Os (hcp): pressure required for a specified elastic constant C44

Target: an elastic constant C44 of 285.5 GPa for Os (hcp), within 1.0 GPa. Setting varied: pressure. Each run is calculated with PBEsol in Quantum ESPRESSO 7.5. Runs are available only at the following settings: 0, 1.5, 3 and 6 GPa.

The search starts at 6 GPa, where the result is 288.1 GPa.
With the first run at an end of the range and its value too high, only one direction is left to explore. The workflow continues with 3 GPa: 282.3 GPa.
Between 3 GPa and 6 GPa the result passes the target of 285.5 GPa, but both values stay outside the tolerance and no further setting is available. The best result is 288.1 GPa, at 6 GPa. A straight line through the two results reaches the target at about 4.7 GPa.